Screening crystals that contain lead for a wanted effective hole mass

The question here is which of 13 crystals that contain lead has an effective hole mass of 0.56 mₑ, within 0.04 mₑ. We calculate the effective hole mass for one candidate at a time with PBE in GPAW 26.7.0.

The table below lists the minimum direct gap for each candidate, as found in earlier calculations.

```
candidate            minimum direct gap (eV)
CaPbO2 (P-6m2)                           1.7
HfPbO3 (I4/m)                            2.4
Ge3Pb2C5 (C2)                            1.0
SnPb3Te4 (P4/mmm)                        0.4
ZnPbS2 (R3m)                             1.7
MoGePbO6 (P312)                          0.7
CdPb3Te3S (Pmm2)                         0.9
MgPbTeSe (P3m1)                          1.8
CdPbSe2 (R-3m)                           0.7
LaAlPbO4 (I4mm)                          2.4
SrPbSe2 (R-3m)                           1.5
Pb2BrClF2 (P4mm)                         3.0
CsRbPb2Br6 (P4/mmm)                      1.7
```

In earlier results for crystals that contain lead, the crystals with a larger effective hole mass were mostly the ones with a larger minimum direct gap, so we use the minimum direct gap to guide the search.

The first candidate is HfPbO3, and its effective hole mass comes out as 1.22 mₑ. That is too high, so we pick a crystal with a smaller minimum direct gap next: CdPb3Te3S, whose minimum direct gap is 0.9 eV. It gives 0.54 mₑ. This is close enough to the target of 0.56 mₑ, so the search ends with this crystal after two runs.